Here we have 9 zirconium-doped crystals, and we want the one whose maximum gap near the Fermi level is 2.11 eV, give or take 0.02 eV. The maximum gap near the Fermi level of each candidate gets calculated with PBE+D3(BJ) in VASP, one after the other.

From earlier calculations we already know the change in volume per atom of each candidate:

| candidate | crystal structure | defect | change in volume (%) |
|---|---|---|---|
| KNbCl6 | P2_1 | Zr-doped, cell of 32 atoms | 0.6 |
| Hf3SeS5 | P3m1 | Zr-doped, cell of 36 atoms | 0.1 |
| HfSeS | P3m1 | Zr-doped, cell of 27 atoms | 0.1 |
| HfIN | R-3m | Zr-doped, cell of 24 atoms | 0.3 |
| Bi3SbTe6 | Cm | Zr-doped, cell of 30 atoms | -1.0 |
| HfSnS4 | P-3m1 | Zr-doped, cell of 24 atoms | 0.1 |
| HfSe2 | CdI2 type | Zr-doped, cell of 27 atoms | 0.1 |
| Bi2Sb2Te3Se3 | R3m | Zr-doped, cell of 30 atoms | -0.8 |
| HfSnSeS3 | P3m1 | Zr-doped, cell of 24 atoms | 0.1 |

Because earlier results for zirconium-doped crystals show a larger change in volume per atom mostly paired with a larger maximum gap near the Fermi level, the change in volume per atom guides which candidate to try.

1. We start with Zr-doped Bi2Sb2Te3Se3, whose maximum gap near the Fermi level comes out as 0.36 eV.
2. Below the target. Next is Zr-doped KNbCl6, whose change in volume per atom is larger at 0.6 %, giving 2.10 eV.

So the search is over, since this crystal is the one being looked for.